The aim is to find which of 11 crystals of two elements has a volume per atom of 17.41 Å³, within 0.70 Å³. The volume per atom is calculated with rev-vdW-DF2 in VASP, one candidate at a time. Before the search, the mean atomic mass of all candidates is known. The values are given below.

| candidate | mean atomic mass (u) |
|---|---|
| GeH (P-3m1) | 37 |
| SnSe2 (CdI2 type) | 92 |
| InTe (rock salt) | 121 |
| GaSb (zinc blende) | 96 |
| V2O5 (Pmmn) | 26 |
| ZrS (rock salt) | 62 |
| HgS (zinc blende) | 116 |
| ZnO (wurtzite) | 41 |
| HfS2 (CdI2 type) | 81 |
| MoTe2 (P6_3/mmc) | 117 |
| CoO (WC type) | 37 |

Earlier results for crystals of two elements indicate that the mean atomic mass and the volume per atom mostly rise together. Candidates with a higher mean atomic mass are therefore expected to have a larger volume per atom.

Starting with HfS2, the search obtains a volume per atom of 22.03 Å³. This is too high, so the next candidate should have a lower mean atomic mass: ZrS, with 62 u. It gives 17.67 Å³. This is close enough to the target of 17.41 Å³, and the search among the crystals ends here.